The question for InSb (zinc blende) is at which pressure its lattice parameter a reaches 6.4878 Å, within 0.0090 Å. I am answering it with r2SCAN calculations in VASP. My runs are restricted to 0, 1, 2 and 3 GPa.

I started at 2 GPa, which gives 6.4663 Å. The value so far was too low. Since pressure usually shortens the lattice parameters, I moved to 0 GPa, on the side this points to, and obtained 6.5583 Å.

Between 0 GPa and 2 GPa the value must pass the target, so I calculated at 1 GPa next and got 6.5089 Å. The search stops here without success. Between the neighbouring settings 1 GPa and 2 GPa, the result passes the target of 6.4878 Å, but neither of them comes within the tolerance. Of the two, 1 GPa is closer, giving 6.5089 Å. Linear interpolation between their results puts the target at about 1.5 GPa.